The question here is at which biaxial strain in the (111) plane the volume per atom of AlP (zinc blende) reaches 20.82 Å³, within 0.03 Å³. It is answered with SevenNet-l3i5 calculations in SevenNet. Calculations for this entry are available only at -2.4, -1.6, -0.8 and 0 %.

The search begins at -2.4 %, where the result is 20.11 Å³.

The value so far is too low, and since stretching a crystal usually gives it more volume, the next setting to try is -1.6 %, which gives 20.33 Å³.

By a linear estimate from the last two runs, the target should lie near +0.18 %. Using the closest available setting, 0 %, gives 20.80 Å³.

The result lies within the allowed deviation from the target, so the search ends after three runs.

The following table gathers all of these runs in the order in which they were carried out.

| strain (%) | volume per atom (Å³) |
|---|---|
| -2.4 | 20.11 |
| -1.6 | 20.33 |
| 0 | 20.80 |